Which pressure gives RuO4 (C2/c) a lattice parameter c of 8.2788 Å? We accept any result within 0.0600 Å. To find out, we run rev-vdW-DF2 calculations in VASP. Only the following settings can be chosen for a run: 0, 2, 4, 6 and 8 GPa.

We begin at 8 GPa. The first run gives 7.7242 Å. The current value is too low. Here the physics helps, since pressure usually shortens the lattice parameters. The next setting is therefore 6 GPa. It gives 7.8197 Å. The direction was correct, but the step was too small. So we try 4 GPa. The result is 7.9418 Å. A linear estimate from the last two runs points to about -1.5 GPa. We cannot use that exact value. The closest setting is 0 GPa, and it gives 8.4076 Å. Draw a straight line through the last two runs. It reaches the target at about 1.1 GPa. The nearest available setting is 2 GPa, which gives 8.1104 Å. The search ends without a match. The target is 8.2788 Å. It lies between the results for 0 GPa and 2 GPa, which are neighbouring settings. Neither result is within the tolerance. 0 GPa comes closest, with 8.4076 Å. By linear interpolation, the target would be reached at about 0.9 GPa.

For reference, the following table collects all the runs in the order we made them.

| pressure (GPa) | c (Å) |
|---|---|
| 8 | 7.7242 |
| 6 | 7.8197 |
| 4 | 7.9418 |
| 0 | 8.4076 |
| 2 | 8.1104 |